The workflow calculates the ionisation energy of 11 films with (110) faces, one at a time. It stops when a result lies within 0.050 eV of 3.043 eV. The calculations use LAK in VASP 6.6.1. The calculations start from structures that had already been relaxed with r2SCAN.

Earlier calculations give the band gap for every candidate. They are listed below.

```
candidate      crystal structure    film  band gap (eV)
SnSeS(110)                  Imma   5.3 Å            1.5
BSi2As(110)                I-42d   3.6 Å            0.4
Ba2YNbO6(110)              Fm-3m   6.0 Å            2.5
HgS(110)             zinc blende   4.2 Å            1.5
BAs(110)             zinc blende  11.8 Å            0.6
NbN(110)                  I4_1md   5.1 Å            0.3
InSb(110)            zinc blende   9.2 Å            1.1
AlN(110)             zinc blende  15.5 Å            3.3
GaAs(110)            zinc blende   6.0 Å            0.7
TaAlO4(110)               I4_1md   4.6 Å            4.4
RbNaF2(110)               P4/mmm  13.2 Å            5.2
```

Among films with (110) faces, a larger band gap mostly goes with a higher ionisation energy. The search uses this to choose the next candidate.

The search begins with SnSeS(110), which gives an ionisation energy of 5.976 eV. The target is lower than this result. The next choice is NbN(110), whose band gap is smaller, at 0.3 eV. It gives 3.047 eV. Its result matches the target of 3.043 eV within the tolerance. This crystal is the one sought.